Screening of crystals of the CsCl type by Young's modulus

We search 11 crystals of the CsCl type for a Young's modulus of 144 GPa, within 10 GPa, calculating one candidate at a time with PBEsol in VASP. For each candidate, the volume per atom from earlier calculations is given in the table.

| candidate | volume per atom (Å³) |
|---|---|
| OsSi | 12.68 |
| KI | 37.88 |
| TiBe | 12.26 |
| MnSi | 10.60 |
| RbI | 41.32 |
| InCo | 14.55 |
| ZrRu | 16.88 |
| LiMg | 19.87 |
| TiCo | 12.62 |
| AlRu | 13.18 |
| CsI | 45.95 |

For crystals of the CsCl type, earlier results indicate that the Young's modulus is mostly lower where the volume per atom is larger. The choice of candidates follows this.

The search begins with AlRu. Its Young's modulus is 296 GPa.

The value is too high, so we turn to KI, whose volume per atom is larger at 37.88 Å³. Its result is 19 GPa.

This is too low, so a crystal with a smaller volume per atom is next: LiMg, with a volume per atom of 19.87 Å³. It gives 43 GPa.

This lies below the target. With its smaller volume per atom of 14.55 Å³, InCo is calculated next and gives 147 GPa.

The crystal matches the target value 144 GPa within the tolerance, which ends the search.